Problem: at which share of Si replaced by Pb does the lattice parameter a of PtSi (Pnma) reach 5.67 Å, within 0.01 Å? Calculations with PBEsol in the unnamed code answer this. Admissible settings: 0, 6.25, 12.5 and 25 %. No intermediate values can be computed.

The search begins at 0 %, where the value is 5.57 Å. The first run used a setting at one end of the range, and its value was too low. Only settings on one side remain, so the next run uses 6.25 %. It gives 5.67 Å. The tolerance is met, so no further run is needed.